Using r2SCAN in the unnamed code, I searched for the thickness of a hydrogen-capped film with (010) faces at which Si3Sn (Fmm2) has a band gap of 0.60 eV, within 0.04 eV. The available runs are at 4.8, 9.6, 14.5 and 19.3 Å, and computing at any other setting was not possible.

A first run at 9.6 Å yields 0.95 eV. To see which way to go from a value that is too high, a second run at 14.5 Å is needed. It gives 0.69 eV. Since the change was in the right direction but too small, 19.3 Å comes next, with 0.60 eV. Close enough: the result is within tolerance, and three runs were needed in total.